At which strain along [1-100] under uniaxial stress does the transverse strain of Ga3InP4 (R3m) come to 0.5 %, within 0.1 %? Calculations with PET-OMat-S, performed in UPET, are used to answer this. Calculations are available only at the following settings: -2.4, -1.2, +1.2 and +2.4 %.

The search begins at -1.2 %, which gives 0.3 %. With the result too low, the next setting is chosen on the side indicated by physics: a crystal that is stretched in one direction usually shrinks across it. The run at -2.4 % returns 0.6 %. The result agrees with the target of 0.5 % within the tolerance, so no further runs are needed.